Find one of 14 crystals that contain sulfur whose mean nearest-neighbour distance is 2.432 Å, within 0.010 Å. You compute the candidates one after another using PBE+D3(BJ) in GPAW. You start from the known mean atomic masses of the candidates, listed below.

\begin{tabular}{lrr}
\hline
candidate & structure & mean atomic mass (u) \\
\hline
Zr4Se3S5 & P3m1 & 64 \\
VS2 & P6\_3/mmc & 38 \\
SnSeS & P1 & 77 \\
Al2Ga6Te3Se3S2 & Pm & 72 \\
Bi6Te4Se3S2 & Cm & 138 \\
TaInSe2S2 & Pm & 86 \\
TaNb3S8 & R3m & 60 \\
HfWS4 & Pmma & 82 \\
Nb3MoS8 & R3m & 53 \\
Ga8Te3Se3S2 & P3m1 & 78 \\
Sn4Se7S & P3m1 & 88 \\
Zr2TiSe3S3 & P3m1 & 63 \\
TiWSeS3 & P3m1 & 68 \\
TiSnTe2S2 & Pm & 81 \\
\hline
\end{tabular}

Among crystals that contain sulfur, those with a higher mean atomic mass mostly have a larger mean nearest-neighbour distance in earlier results, and this guides our choice.

First you compute Al2Ga6Te3Se3S2 and get 2.471 Å. That is too high, so the next candidate has a lower mean atomic mass: TiWSeS3, with 68 u. It gives 2.436 Å. That matches the target of 2.432 Å, and the search ends after two runs.